The aim of this search is to find the biaxial strain in the (0001) plane at which the band gap of GaBO3 (R-3c) reaches 6.406 eV, within 0.040 eV. The question is answered with HSE06@PBE calculations in GPAW. Before these calculations, the structures were relaxed with a different method, r2SCAN. For this question, the available settings are -2.4, -1.2, 0, +1.2 and +2.4 %. Runs at any setting in between cannot be made.

Starting at 0 %, the calculation returns 6.047 eV. Because the result is too low and a single run cannot reveal the direction to take, a further calculation follows at −2.4 %. It gives 6.419 eV. This is within the tolerance, and the search ends here after two runs.